**Which of the crystals that contain gallium has the wanted longitudinal speed of sound**

This section describes a search among 12 crystals that contain gallium for a longitudinal speed of sound of 6.625 km/s, allowing 0.100 km/s. Candidates are calculated one at a time with PET-OMAD-S in UPET. The mean atomic mass of each candidate is already known and is listed in the table below.

```
candidate    structure  mean atomic mass (u)
Ga5SbAsP3          R3m                 63.82
AlGaRu2        Heusler                 74.71
YGa2N3            Immm                 45.06
AlGaSbAs           R3m                 73.35
ZnGaInSe4          I-4                 80.83
ZnGa2Te4           I-4                102.18
Al3GaSb2AsP         Pm                 62.51
Ga2RhRu        Heusler                 85.86
NbGaC2          P6_3mc                 46.66
AlGa2InSb4          Cm                 96.04
Al2Ga3InN6          R3                 38.50
Zr3HfGa2          Fmm2                 98.60
```

Among crystals that contain gallium, a higher mean atomic mass mostly goes with a lower longitudinal speed of sound, as earlier results show. This tells us which candidates to try first.

Starting with Al3GaSb2AsP, we obtain a longitudinal speed of sound of 4.987 km/s.

Too low. Following the rule of thumb, we move to a lower mean atomic mass and calculate Al2Ga3InN6 (38.50 u), which gives 7.415 km/s.

A linear estimate based on the last two points places the target at a mean atomic mass of roughly 46.31 u. We therefore calculate NbGaC2, whose mean atomic mass of 46.66 u is closest, and obtain 6.378 km/s.

Drawing a straight line through the last two results, we expect the target near a mean atomic mass of 44.72 u. The closest remaining candidate is YGa2N3 (45.06 u), which yields 6.687 km/s.

The result agrees with the target within the tolerance, so the search ends with this crystal.